# Identifying a candidate with the required bulk modulus among crystals that contain aluminium

Among 12 crystals that contain aluminium, one is sought whose bulk modulus equals 44 GPa to within 4 GPa. Calculations with PET-MAD-S 1.6 in UPET are made for a single candidate at a time.

The candidates and their formation energy, as obtained in earlier calculations, are tabulated below.

```
candidate,structure,formation energy (eV/atom)
Al3B3Sb5P,P3m1,0.096
AlGa4In2AuSb8,Cm,-0.161
AlIn2Sb2N,C2/m,0.112
Al2GaAsN2,I-4m2,-0.683
AlAuSn2,P-3m1,-0.040
Al3In2As3P2,R3m,-0.516
AlGaIn4N6,P3m1,-0.382
Zr6AlSiC4,P-6m2,-0.920
GaAl3As4,Pm,-0.562
YAlN2,P4/mmm,-1.242
MgAl2InSi2,Pmn2_1,0.075
Al2CuAgTe4,P1,-0.387
```

In earlier work on crystals that contain aluminium, those with a higher formation energy were mostly found to have a lower bulk modulus. Candidates are picked with this in mind. The search starts with AlGa4In2AuSb8, which gives 50 GPa. Since the result is above the target, AlAuSn2 is chosen next for its higher formation energy of -0.040 eV/atom. Its result is 70 GPa. The rule of thumb fails for AlAuSn2, whose result lies further from the target, so the formation energy cannot be all that matters. The search continues from here. With the value above the target, a candidate with a higher formation energy is needed, and AlIn2Sb2N (0.112 eV/atom) gives 41 GPa. This crystal is therefore the one being looked for.